Which of 10 crystals that contain boron has a volume per atom of 6.15 Å³, within 0.60 Å³? I calculate the volume per atom with LDA in VASP, one candidate at a time. The mean atomic mass of all candidates is known beforehand. It is given in the following table.

| candidate | structure | mean atomic mass (u) |
|---|---|---|
| ScAl2BN4 | P3m1 | 20.72 |
| Al2InBSb4 | Pm | 83.33 |
| AlBP2 | P-6m2 | 24.93 |
| GaB2SbN2 | P3m1 | 40.19 |
| LiBTe2 | P3m1 | 68.24 |
| AlB3P4 | P-43m | 22.91 |
| VBC | P-6m2 | 24.59 |
| CuRuBC | Amm2 | 46.86 |
| B2AsP | Pm | 31.88 |
| AlB5N6 | P31m | 13.76 |

I choose the next candidate using a trend seen earlier for crystals that contain boron: where the mean atomic mass is higher, the volume per atom is mostly larger as well.

I start with LiBTe2, which gives 22.12 Å³. That is too high, so I take a crystal with a lower mean atomic mass next: AlB5N6, whose mean atomic mass is 13.76 u. It gives 6.43 Å³. This is the crystal I was looking for, so the search ends here.